The aim was to find, among 12 crystals that contain sodium, one whose effective electron mass is 0.68 mₑ to within 0.02 mₑ. I used PBEsol in VASP and calculated one candidate at a time.

The table below lists the minimum direct gap of each candidate, taken from earlier calculations.

```
candidate,minimum direct gap (eV)
Na2ClF (P4/mmm),5.173
Na2Te (antifluorite),2.025
NaLaHfSnO6 (I-4),4.020
CsNaSeO4 (P-3m1),3.463
Na2YTe2F (Cmmm),1.224
NaNbO3 (R3m),3.228
NaLiB2F8 (Amm2),8.356
NaLiTe (Pnma),2.336
NaAsCO (R3m),3.009
Na3CaYSe4 (P-43m),2.667
Na2Li2SeO (R3m),1.620
NaCSN (Pbcm),4.129
```

I relied on a trend seen in earlier results for crystals that contain sodium: where the minimum direct gap is larger, the effective electron mass is mostly larger as well. I started with Na3CaYSe4, which gives 0.37 mₑ. That is too low, so I turned next to a crystal with a larger minimum direct gap: Na2ClF, whose minimum direct gap is 5.173 eV. It gives 0.47 mₑ. The result lies below the target, so the next candidate was NaLiB2F8, with a larger minimum direct gap of 8.356 eV. Its result is 0.67 mₑ. So this is the crystal that the search was meant to find, reached after three runs.